Calculations with PBEsol in VASP were used to determine the strain along [010] under uniaxial stress at which Hf3Nb4C3N4 (Cm) attains a uniaxial stress of 2.001 GPa, within 0.400 GPa. Only the settings -1, -0.5, +0.5 and +1 % are accessible in the present set of runs.

At -1 %, the initial calculation yields -4.377 GPa.

At this stage the result was too low. It is known that more stretching needs more tensile stress, so +0.5 % was chosen next, giving 2.159 GPa.

Since this result is within the tolerance, no further runs were needed. In total, the search took two runs.